Which of these 10 crystals that contain platinum has a formation energy of 0.18 eV/atom, within 0.04 eV/atom? I calculated the formation energy with PBEsol in VASP 6.6.1, one candidate at a time. The table below gives the volume per atom of each candidate, taken from earlier calculations.

| candidate | structure | volume per atom (Å³) |
|---|---|---|
| Fe2Ni2PdPt3 | Cmmm | 13.112 |
| Al4Pt2W3 | C222 | 15.066 |
| PtPb4O6 | R-3c | 16.241 |
| Ni7PdPtRu3 | Pmmm | 11.928 |
| Ti2PdPt | Pmm2 | 15.078 |
| Ni3PtSi8 | Cmmm | 13.818 |
| MnFe2Pt | P-6m2 | 12.928 |
| Pt2Ru2Si3Ge | Pm | 14.321 |
| Pt8Bi2Te | P4/mmm | 18.078 |
| CoPtSiGe | P4mm | 13.422 |

I chose the next candidate using a trend from earlier results for crystals that contain platinum: where the volume per atom is larger, the formation energy is mostly lower.

The first candidate is PtPb4O6, and its formation energy comes out as -0.93 eV/atom. To bring the value up I chose Ni7PdPtRu3, with a smaller volume per atom (11.928 Å³). It gives 0.17 eV/atom. That is close enough to 0.18 eV/atom, so the search ends with this crystal.